**Finding a target electron affinity among films with (11-20) faces**

Our goal is an electron affinity of 3.984 eV, within 0.080 eV, among 10 films with (11-20) faces. We run PBE in VASP on one candidate at a time. We did not relax the structures with the same method. They had already been relaxed with PBEsol.

Earlier calculations give the band gap for each of the candidates, as listed below.

```
candidate           crystal structure                    film  band gap (eV)
Li4PCl(11-20)                    R-3m                   8.4 Å            1.4
GeSn2C(11-20)                     R3m                   3.9 Å            0.5
CdS(11-20)                  NiAs type                  11.5 Å            1.3
Li2TaNbO6(11-20)                  R-3                  10.3 Å            3.2
B2PN(11-20)                       R3m                   8.7 Å            0.2
Zn2Cd2Te3Se(11-20)                  –  9 Å, Se at the surface            1.5
AlGaInAs3(11-20)                 P3m1                   8.2 Å            1.1
Mg3P2(11-20)                    P-3m1                  10.3 Å            0.9
AlInTeC(11-20)                    R3m                   5.8 Å            0.4
ScGaN2(11-20)                     R3m                   8.3 Å            1.6
```

Within films with (11-20) faces, earlier results link the two properties. Crystals with a larger band gap mostly have a smaller electron affinity, and we pick the next candidate with this in mind.

First we calculate ScGaN2(11-20) and get 2.650 eV.

The value is below the target, so we go to a smaller band gap. B2PN(11-20), with 0.2 eV, gives 4.599 eV.

The last two results give a linear estimate of about 0.6 eV for the band gap. Of the crystals still left, GeSn2C(11-20) is closest at 0.5 eV. Its result is 3.995 eV.

This is the crystal we were looking for, so the search stops here.